Among 13 films with (11-20) faces, one with an ionisation energy of 3.8 eV is wanted. Results within 0.1 eV count as a match. The ionisation energy comes from revPBE+D3(BJ) calculations in VASP 6.6.1, done for one candidate after another. These calculations start from structures that had already been relaxed with PBE. Earlier calculations provide the band gap of all candidates. These values are listed below.

| candidate | crystal structure | film | band gap (eV) |
|---|---|---|---|
| AlGaCu2O4(11-20) | P-3m1 | 7.4 Å | 0.91 |
| AlBAs2(11-20) | R3m | 7.4 Å | 0.74 |
| GaIn2SbAs2(11-20) | P3m1 | 6.6 Å | 0.44 |
| Ge3Sn(11-20) | R3m | 8.5 Å, H-capped | 0.72 |
| Zn2SeS(11-20) | R3m | 4.0 Å | 2.70 |
| CaAl2Ge2(11-20) | P-3m1 | 8.4 Å | 0.37 |
| MgCdSeS(11-20) | R3m | 8.4 Å | 2.27 |
| Cd2SeS(11-20) | P3m1 | 8.6 Å | 1.79 |
| AlGaInAs3(11-20) | P3m1 | 8.3 Å | 1.22 |
| In2SbP(11-20) | R3m | 8.9 Å | 0.91 |
| GaAlAs2(11-20) | R3m | 12.2 Å | 1.04 |
| MgZnSeS(11-20) | P3m1 | 6.0 Å | 2.78 |
| AlInAs2(11-20) | R3m | 8.4 Å | 1.29 |

Among films with (11-20) faces, a larger band gap mostly goes with a higher ionisation energy. This is known from earlier results. It helps us choose the next candidate.

For the first run, I chose In2SbP(11-20). Its calculated ionisation energy is 4.8 eV. This result is too high. So the next candidate should have a smaller band gap. I chose CaAl2Ge2(11-20), with a band gap of 0.37 eV. It gives 3.8 eV. The target of 3.8 eV is met within the tolerance. The search over crystals took two runs.